One by one, 8 crystals that contain boron are calculated with PBEsol in VASP, with the goal of finding an effective hole mass of 0.21 mₑ within 0.02 mₑ.

Each candidate's band gap is known from earlier calculations. These values are shown below.

```
candidate            band gap (eV)
B4As3P (P-43m)                1.06
GaIn2BAs4 (I-4)               0.44
Al4BAs5 (Imm2)                0.75
GaInBN3 (Imm2)                1.05
Al2B3N5 (C2)                  3.16
GaB2P3 (I-4m2)                0.36
Al2GaBN4 (Cm)                 3.39
CuBSeS (I2_12_12_1)           1.51
```

For crystals that contain boron, earlier results indicate that the effective hole mass is mostly larger where the band gap is larger. This relation helps in choosing which candidate to try.

For B4As3P, the first candidate, the calculated effective hole mass is 0.25 mₑ.

Being above the target, this result leads us to Al4BAs5, which has a smaller band gap of 0.75 eV. The calculation returns 0.21 mₑ.

The search thus ends with this crystal, which matches the target of 0.21 mₑ within the tolerance. In total it took two runs.